Which of the crystals that contain calcium meets the density target

The question is which of 11 crystals that contain calcium reaches a density of 3.670 g/cm³, within 0.100 g/cm³. Candidates are calculated one after another using LAK in VASP.

The table gives the mean atomic mass of each candidate, known in advance.

| candidate | mean atomic mass (u) |
|---|---|
| CaBe2N2 (I4/mcm) | 17.22 |
| BaCaMg4As4 (P2/m) | 57.43 |
| K2Ca2BiAs (P4mm) | 73.71 |
| Ca2TeS (R-3m) | 59.95 |
| CaHfO3 (cubic perovskite) | 53.31 |
| CaNi2Ge2 (I4/mmm) | 60.54 |
| CaSi2 (fluorite) | 32.08 |
| CaO (rock salt) | 28.04 |
| CaCo2Ge2 (I4/mmm) | 60.64 |
| CsCaH3 (cubic perovskite) | 35.20 |
| CaAl2Ge2 (P-3m1) | 47.86 |

The choice follows earlier results for crystals that contain calcium: those with a higher mean atomic mass mostly have a higher density as well. The search begins with CaO, whose density is 3.291 g/cm³. That is below the target, so the next candidate should have a higher mean atomic mass: CsCaH3, whose mean atomic mass is 35.20 u. It gives 2.987 g/cm³. Against the rule of thumb, CsCaH3 moved the result away from the target. So the mean atomic mass is not the only factor. Searching on. To raise the result, the next crystal has a higher mean atomic mass: CaAl2Ge2, at 47.86 u. Its calculation gives 3.608 g/cm³. Found after three runs: this crystal is within the tolerance of the target value.